Which of 17 crystals of three elements has a minimum direct gap of 5.0 eV, within 0.1 eV? To find out, we calculate the minimum direct gap with PBE in GPAW, one candidate at a time.

Earlier calculations already give the formation energy of each candidate, as listed below.

```
candidate  structure  formation energy (eV/atom)
YOF             R-3m                     -3.8870
Sn5Se2S3        Imm2                     -0.4140
CaTiO3          P4mm                     -3.0809
GaAl3As4       P-43m                     -0.4483
ZrTiO4            Pc                     -3.2165
AlTlCl4       I4/mcm                     -1.2990
HfWO5             Pc                     -2.6042
MgV2O6          C2/m                     -2.4086
LuNbO4          Cmmm                     -3.0160
MgHgS2           R3m                     -0.8012
GeC2O6          C222                     -0.8743
Al3In2P5         R3m                     -0.4573
Bi2SO2        I4/mmm                     -0.9375
TiGe2N4          R3m                     -0.2981
SnPbF4          P2_1                     -2.2862
HfSiO4          Fmmm                     -2.9001
Hf3SnO8        P-4m2                     -2.9281
```

Earlier results for crystals of three elements offer a useful guide: those with a higher formation energy mostly have a smaller minimum direct gap. AlTlCl4 goes first, and its minimum direct gap comes out at 3.6 eV. That falls short of the target, which points to a lower formation energy. The choice is HfWO5, with a formation energy of -2.6042 eV/atom, and it comes out at 1.0 eV. With HfWO5, the value moved away from the target rather than toward it. The formation energy is a guide, not the whole answer, so we carry on. Since the value falls short, we look for a lower formation energy and choose YOF, with -3.8870 eV/atom. Its result is 5.0 eV. With this result, the search is over: this is the crystal we wanted, found after three runs.